We used VASP with r2SCAN to work out which biaxial strain in the (0001) plane gave SrCu4As2 (R-3m) a mean nearest-neighbour distance of 2.535 Å, allowing 0.001 Å either way. Only the settings -3, -2, -1 and 0 % are admissible for the calculations.

We opened with a run at 0 %. It returned 2.541 Å. At this point the value was too high. We knew that stretching a crystal usually moves its atoms apart, so we moved to -1 %, which gave 2.535 Å. That landed within the tolerance, which ended the search.